Among 11 crystals that contain lithium, which one has a volume per atom of 14.3 Å³ to within 0.6 Å³? We calculate the volume per atom with PBE in VASP, taking one candidate at a time. For every candidate we already know the mean atomic mass, as given in the following table.

| candidate | structure | mean atomic mass (u) |
|---|---|---|
| Li2Mn2AsP | P4mm | 38 |
| LiIn2 | CdI2 type | 79 |
| Li2AlGaO4 | C222_1 | 22 |
| LiCoO2 | P4/mmm | 24 |
| LiNbO3 | R3c | 30 |
| Li4SiSnSb4 | Amm2 | 66 |
| CaLi2Si | Pm-3m | 21 |
| Li2MoSnO6 | R3 | 32 |
| LiBC | P6_3/mmc | 10 |
| LiGa2AgSi2 | P-3m1 | 52 |
| Li4MnSb2 | I4/mcm | 47 |

To guide the choice, we rely on earlier results for crystals that contain lithium: in these, a higher mean atomic mass is mostly found together with a larger volume per atom.

The search opens with Li2MoSnO6, which gives 10.7 Å³. This is too low, so the next candidate should have a higher mean atomic mass. We take Li4MnSb2, with a mean atomic mass of 47 u, and obtain 19.9 Å³. A straight line through the last two results puts the target at a mean atomic mass of about 38 u. Of the candidates left, Li2Mn2AsP comes nearest, at 38 u, and it gives 15.6 Å³. The search ends here without a match. Taken together, the results so far and the rule that guided the search place the wanted crystal at a mean atomic mass between 32 u and 38 u. However, none of the candidates still untried falls in that interval. The nearest result came from Li2Mn2AsP, with 15.6 Å³.